Matching of a target band gap within a set of crystals of space group P4/mmm that contain bromine

Among 8 crystals of space group P4/mmm that contain bromine, the one with a band gap of 1.323 eV, within 0.070 eV, is sought. The band gap is calculated for one candidate at a time with PBE0@PBE in GPAW 26.7.0. The structures used here were obtained from a previous relaxation with r2SCAN.

The candidates are listed below together with their mean atomic masses, which are known in advance.

| candidate | mean atomic mass (u) |
|---|---|
| CsSnIBrCl | 98.77 |
| ZnCd2Br4F2 | 71.98 |
| K2PdBr4 | 72.03 |
| CsSnI2Br | 117.06 |
| CsRbBr2 | 94.55 |
| Cs2Sn2IBr4Cl | 98.52 |
| CsSnBr2Cl | 89.38 |
| CsSnIBr2 | 107.67 |

The choice of the next candidate was guided by earlier results for crystals of space group P4/mmm that contain bromine, according to which the band gap mostly falls as the mean atomic mass rises. The search is started with CsSnIBr2, which gives 1.546 eV. With the result above the target, CsSnI2Br is selected next for its higher mean atomic mass of 117.06 u. This yields 1.280 eV. This crystal is thus the one sought, and no further candidates were calculated. In total, two runs were made.